### Tuning the volume per atom of Si7C (Pm) by strain along [100] under uniaxial stress

This search looks for the strain along [100] under uniaxial stress that gives Si7C (Pm) a volume per atom of 17.353 Å³, with a tolerance of 0.030 Å³. All runs use MACE-MPA-0 in MACE 0.3.16. Runs are available only at -4.5, -3, -1.5 and 0 %.

A first calculation at 0 % yields 17.692 Å³. It is known that stretching a crystal usually gives it more volume. The value so far being too high, -1.5 % was chosen next and gave 17.515 Å³. A linear estimate points to roughly -2.9 %, so the next run is at the nearest setting, -3 %. It gives 17.343 Å³. This is within the tolerance. The search ends after three runs.